## A target Young's modulus among crystals that contain selenium

Which of 10 crystals that contain selenium has a Young's modulus of 57.19 GPa, within 2.00 GPa? We calculate the Young's modulus for one candidate at a time with MACE-MPA-0 in MACE.

From earlier calculations, the volume per atom of each candidate is already known, and the table below lists these values.

| candidate | volume per atom (Å³) |
|---|---|
| Zn8Se3S5 (P3m1) | 21.518 |
| Pb4Se3S (Pmmm) | 29.512 |
| Sn4SeSO6 (R3m) | 17.399 |
| SnPbSeS (R3m) | 27.608 |
| Pd4SeO3 (I-42m) | 14.908 |
| MgMnSeS (R3m) | 19.463 |
| Cd2SeS (P4/mmm) | 22.298 |
| ZnHgSe2 (Pna2_1) | 27.035 |
| MgCr4CdSe8 (F-43m) | 22.742 |
| Pb2SeS (Pmn2_1) | 28.921 |

For crystals that contain selenium, earlier results suggest that the Young's modulus is mostly lower where the volume per atom is larger. We let this guide the search.

ZnHgSe2 goes first, with a Young's modulus of 47.08 GPa. To bring the result up, we choose MgCr4CdSe8, whose volume per atom is smaller at 22.742 Å³. The calculation gives 57.73 GPa. Its value matches the target of 57.19 GPa within the tolerance, so this is the crystal the search was meant to find.